# Setting the lattice parameter a of NiCu (R-3m) by adjusting the share of Cu replaced by Au

I ask at which share of Cu replaced by Au the lattice parameter a of NiCu (R-3m) reaches 2.535 Å, within 0.003 Å, and answer this with PBEsol calculations in VASP 6.6.1. Calculations were feasible at 0, 6.25, 12.5 and 25 % and at no other setting.

I begin at 6.25 %, where I find 2.488 Å. Since the result is too low and one run does not indicate the direction, I add a run at 0 %, which gives 2.474 Å. The last two runs, joined by a straight line, put the target at roughly 27.2 %. At 25 %, the nearest available setting, I find 2.537 Å. This is close enough to 2.535 Å to meet the tolerance, and I stopped there.